# Finding the right pressure for a target lattice parameter a in K2AgWBr6 (Fm-3m)

At which pressure does the lattice parameter a of K2AgWBr6 (Fm-3m) come to 10.376 Å, within 0.020 Å? I tried to answer this with PBEsol calculations in VASP. Only the following settings could be computed: 0, 1, 2 and 4 GPa.

At 0 GPa, the result is 10.568 Å. So far the value was too high. It is well established that pressure usually shortens the lattice parameters, so the next setting to try was 2 GPa, and it gave 10.385 Å. That result lies within the tolerance, so two runs were all it took.